Search among 12 crystals that contain sulfur for a band gap of 1.02 eV, within 0.10 eV. Each candidate is calculated separately with G0W0@PBE, using ABINIT 10.8.3. The crystal structures had been relaxed with r2SCAN+D3(BJ) beforehand.

The mean atomic mass is already known for each candidate and is listed below.

| candidate | mean atomic mass (u) |
|---|---|
| WTeS (P6_3mc) | 114.5 |
| AlPS4 (I222) | 31.0 |
| ZrPtS4 (P2/m) | 69.1 |
| H2S (P4_2nm) | 11.4 |
| HfSnS4 (P3m1) | 70.9 |
| HgS (P3_221) | 116.3 |
| MoTeS (P6_3mc) | 85.2 |
| WMoSe2S2 (Pm) | 83.6 |
| W2Te2SeS (P3m1) | 122.3 |
| ZrHfS4 (P3m1) | 66.3 |
| SnS2 (P6_3mc) | 60.9 |
| ZrSnS4 (P-3m1) | 56.4 |

Earlier results for crystals that contain sulfur show that those with a higher mean atomic mass mostly have a smaller band gap. This guides the choice of the next candidate.

For H2S, the first candidate, the calculated band gap is 6.90 eV. Too high, so a higher mean atomic mass is chosen: W2Te2SeS, at 122.3 u. Result: 0.95 eV. This crystal meets the target 1.02 eV within the tolerance, so it is the one sought. The search ends after two runs.